Screening crystals of two elements by maximum zone-centre phonon frequency without LO shift

Which of these 13 crystals of two elements has a maximum zone-centre phonon frequency without LO shift of 213 cm⁻¹, to within 20 cm⁻¹? We find out by calculating candidates one after another with PBE in VASP 6.6.1. Here is the volume per atom of each candidate, taken from earlier calculations:

| candidate | structure | volume per atom (Å³) |
|---|---|---|
| NbSi | Cmmm | 15.87 |
| Nb3Mo | Fm-3m | 17.37 |
| CuAu | P4/mmm | 15.00 |
| RuMo | P4/mmm | 14.82 |
| Li3Bi | P6_3/mmc | 21.13 |
| Zr3Hf | Cu3Au type | 23.00 |
| NiRu2 | CdI2 type | 13.05 |
| AlCd3 | P4/mmm | 21.38 |
| Co2Cu | P4/mmm | 13.73 |
| GaN | R-3m | 12.35 |
| CoCu | NiAs type | 11.45 |
| MgAu3 | P6_3/mmc | 17.76 |
| VO2 | rutile | 9.97 |

Earlier work on crystals of two elements gives a useful rule of thumb: larger volume per atom, mostly lower maximum zone-centre phonon frequency without LO shift. That is what steers the next pick.

For the first candidate, CuAu, the maximum zone-centre phonon frequency without LO shift is 185 cm⁻¹. Below target, so on to RuMo, where the volume per atom is smaller (14.82 Å³). It gives 206 cm⁻¹. The search is done, since this crystal is the match. Total: two runs.